Sought among 15 tin-doped crystals: a substitution energy of 2.0 eV, within 0.2 eV. Candidates are calculated one at a time with SevenNet-l3i5 in SevenNet.

Each candidate's distance to the site's neighbours is already known from earlier calculations:

| candidate | crystal structure | defect | mean distance to neighbours (Å) |
|---|---|---|---|
| Al5GaN6 | Cm | Sn-doped, cell of 24 atoms | 2.1604 |
| TiTaSi4 | Amm2 | Sn-doped, cell of 30 atoms | 2.6918 |
| Th2GaH4 | I4/mcm | Sn-doped, cell of 42 atoms | 3.2286 |
| Sr2Ti2Sb2OF2 | I4/mmm | Sn-doped, cell of 36 atoms | 2.9186 |
| LiAlS2 | P3m1 | Sn-doped, cell of 36 atoms | 2.7281 |
| AlInSbP | R3m | Sn-doped, cell of 28 atoms | 2.7656 |
| AlCu2BS4 | I-4 | Sn-doped, cell of 32 atoms | 2.4737 |
| NbAl6Mo | P4/mmm | Sn-doped, cell of 32 atoms | 2.8724 |
| Zn2AlCuTe4 | I-42m | Sn-doped, cell of 40 atoms | 2.8651 |
| MgB2 | P6/mmm | Sn-doped, cell of 72 atoms | 2.5245 |
| GaTe | rock salt | Sn-doped, cell of 54 atoms | 3.0837 |
| CdTe | zinc blende | Sn-doped, cell of 32 atoms | 3.0827 |
| SiN2 | Pa-3 | Sn-doped, cell of 48 atoms | 2.1048 |
| GaInP2 | Pmn2_1 | Sn-doped, −2.25% biaxial strain in the (001) plane, cell of 32 atoms | 2.5320 |
| NbAl6W | Cmmm | Sn-doped, cell of 32 atoms | 2.8739 |

In earlier results for tin-doped crystals, distances to the site's neighbours and substitution energies mostly move in opposite directions: a larger distance to the site's neighbours usually means a lower substitution energy. This guides the choice.

For Sn-doped MgB2, the first candidate, substitution energy is 1.5 eV. Below the target, so a smaller distance to the site's neighbours is tried next. Sn-doped AlCu2BS4, at 2.4737 Å, gives 2.1 eV. Match found after two runs: this crystal meets 2.0 eV within tolerance.